We seek the strain along [001] under uniaxial stress at which TiO2 (Pbcn) attains a band gap of 2.98 eV to within 0.01 eV, determining it through LAK calculations in VASP. In practice this question can only be addressed at -0.8, 0, +0.8 and +1.6 %, since these are the only settings at which runs are possible.

The search begins at 0 %, where the result is 3.08 eV.

Being too high, the value calls for a second run to find the direction, and at +1.6 % this yields 2.98 eV.

The result is therefore close enough to the target, and the search concluded after two runs.